# Finding the biaxial strain in the (0001) plane that gives TiMo3CN3 (P3m1) a chosen density

For TiMo3CN3 (P3m1), we search for the biaxial strain in the (0001) plane that brings the density to 8.122 g/cm³, accepting any result within 0.020 g/cm³. All runs use PBEsol in VASP 6.6.1. Runs are available at -1.6, -0.8, 0, +0.8 and +1.6 % and at no other settings.

The first run, at 0 %, gives 8.229 g/cm³.

The value obtained so far is too high. Since stretching a crystal usually lowers its density, the next run uses +1.6 %, which gives 8.030 g/cm³.

The linear estimate from the last two runs is about +0.86 %. The nearest setting we can use is +0.8 %, and it gives 8.129 g/cm³.

With this result inside the tolerance, we stop after three runs.